# A hunt through crystals that contain aluminium for a target Young's modulus

The search is for one of 13 crystals that contain aluminium with a Young's modulus of 233.3 GPa, give or take 9.0 GPa. Each candidate is calculated in turn with PET-MAD-S 1.6 in UPET.

The mean nearest-neighbour distance of every candidate is known from previous calculations. Here they are:

| candidate | mean nearest-neighbour distance (Å) |
|---|---|
| Ti3Al4Mo3 (Amm2) | 2.53 |
| NaScAl4 (Pm) | 2.84 |
| LaAl3C3 (P6_3/mmc) | 2.14 |
| NaZrAl4 (Pm) | 2.82 |
| Sr4AlIn3Sn4 (P3m1) | 3.04 |
| Sc2AlIn3N6 (C2/m) | 2.17 |
| AlInP2 (P3m1) | 2.42 |
| Al3Ga3As2N4 (P3m1) | 1.99 |
| ZrAl2 (cubic Laves) | 2.80 |
| AlCuO2 (P6_3/mmc) | 1.87 |
| Cs2NaAlCl6 (Fm-3m) | 2.65 |
| ScAl4InN6 (P3m1) | 1.92 |
| Li2AlAg (Heusler) | 2.71 |

For crystals that contain aluminium, earlier results show that mean nearest-neighbour distance and Young's modulus tend to move in opposite directions: a larger mean nearest-neighbour distance mostly means a lower Young's modulus. We use this to pick the next candidate. Our first calculation, for AlInP2, gives 93.7 GPa. The result is below the target, so we turn to a crystal with a smaller mean nearest-neighbour distance, namely AlCuO2 (1.87 Å), which gives 237.8 GPa. That settles it: this crystal is the one we were after.